Problem: determine the biaxial strain in the (11-20) plane that gives ZnTe (wurtzite) a density of 5.360 g/cm³ ± 0.009 g/cm³. Method: CHGNet 0.3.0, as run in the chgnet package. Only the settings -3, -1.5, 0, +1.5 and +3 % can be computed.

At 0 %, the starting point, the result is 5.406 g/cm³.

Result so far: too high. Physical basis for the next step: stretching a crystal usually lowers its density. Next setting: +1.5 %, giving 5.361 g/cm³. This is within the tolerance, so the search ends.